Which of 10 crystals of space group R3m that contain sulfur has an effective hole mass of 0.70 mₑ, within 0.02 mₑ? To answer this, PBEsol calculations are run in VASP 6.6.1 on one candidate after another.

Earlier calculations provide the band gap of each candidate, and the table below summarises them.

```
candidate   band gap (eV)
TaCu3SeS3           1.773
CsS3I               1.402
ZnCd3Se2S2          0.527
Rb2SI3Cl3           0.990
Zn5TeSe2S2          0.322
Zn4PbS5             0.651
MgZnCd2S4           1.510
Be4CdS5             1.849
Zn3Hg2S5            0.306
Zn3PbS4             0.647
```

For crystals of space group R3m that contain sulfur, it is known from earlier results that the band gap and the effective hole mass mostly rise together: those with a larger band gap tend to have a larger effective hole mass. This served as a guide in choosing. The search begins with MgZnCd2S4, for which the calculation gives 0.39 mₑ. This is too low, so a crystal with a larger band gap is tried next: Be4CdS5, whose band gap is 1.849 eV. It gives 0.71 mₑ. This crystal is therefore the one that was sought, found after two runs.